We search 14 crystals of space group Pmmm that contain niobium for one with a volume per atom of 18.307 Å³ within 0.200 Å³, calculating volume per atom with PET-MAD-S 1.6 in UPET for one candidate at a time.

Prior values of mean atomic mass for every candidate are given in the table below.

```
candidate    mean atomic mass (u)
TaNbMo2Si4                     72
Nb3AgPtW3                     142
Ta5Nb                         166
TiNbV2Si4                      44
Zr2TiNbSi4                     54
TaNbSiGe                       94
Ta5NbC6                        89
Hf2TaNbSi4                     93
TiNbSiGe                       60
Ti2NbVSi4                      44
ZrHfNb2Si4                     71
TiNbSi2                        49
Ti3NbSi2Ge2                    55
ZrNb3C4                        52
```

Among crystals of space group Pmmm that contain niobium, previous calculations indicate that those with a higher mean atomic mass mostly have a larger volume per atom, which is used to select the next candidate.

The first calculation, for Ti3NbSi2Ge2, yields 15.443 Å³. The value falls short of the target. TaNbSiGe, whose mean atomic mass is higher at 94 u, is calculated next. It gives 16.405 Å³. The result is too low. Next is a crystal with a higher mean atomic mass: Nb3AgPtW3, with 142 u. It gives 16.678 Å³. The last value lies below the target. Moving to a higher mean atomic mass, Ta5Nb (166 u) is calculated, and 18.374 Å³ is obtained. The crystal therefore matches the target of 18.307 Å³ within tolerance, after four runs.